**Dependence of the lattice parameter c of WMoO6 (Imma) on pressure**

At what pressure does the lattice parameter c of WMoO6 (Imma) come to 7.833 Å, within 0.009 Å? Calculations with MACE-MPA-0 in MACE 0.3.16 answer this. Results are available solely for 0, 2, 4 and 6 GPa.

The search starts at 2 GPa, with 7.894 Å. The value so far is too high. Since pressure usually shortens the lattice parameters, the next run uses 6 GPa, which gives 7.790 Å.

A straight line through the last two runs reaches the target at about 4.3 GPa, and the nearest available setting, 4 GPa, gives 7.837 Å. This meets the target within the tolerance and concludes the search.